**Finding a crystal with a specified density among crystals of space group Cmmm that contain nitrogen**

Which of 10 crystals of space group Cmmm that contain nitrogen reaches a density of 7.20 g/cm³, within 0.30 g/cm³? We answer by computing candidates in turn with PBEsol in Quantum ESPRESSO.

We list the candidates together with their known mean atomic masses.

```
candidate  mean atomic mass (u)
Hf4CN                     123.3
Y3InN4                     54.7
YAlIn2N4                   50.2
Nb4CN3                     53.2
Zr6CN5                     52.4
InAlN2                     42.5
ZrHf2NbN4                  74.6
ZrHfN                      94.6
Ta4CN3                     97.2
V4CN3                      32.2
```

Previous results on crystals of space group Cmmm that contain nitrogen indicate that the density is mostly higher where the mean atomic mass is higher. The search relies on this trend.

InAlN2 is calculated first. The result is 6.72 g/cm³.

Since the value is below the target, we try YAlIn2N4, with a higher mean atomic mass of 50.2 u. This gives 7.02 g/cm³.

This lies within the tolerance, so this crystal is the one looked for.